Target: a density of states near the Fermi level of 1.258 states/eV per atom for Rh3Mo2 (P-3m1), within 0.005 states/eV per atom. The setting varied is pressure, and the density of states near the Fermi level is calculated with PBEsol using VASP. Only the following settings can be checked: 0, 5, 10, 15 and 20 GPa.

At 0 GPa, the starting point, the result is 1.313 states/eV per atom.

Too high at the extreme setting means every candidate left lies on one side of it. The next run uses 10 GPa and returns 1.259 states/eV per atom. This lies within tolerance of the target of 1.258 states/eV per atom, and the search ends after two runs.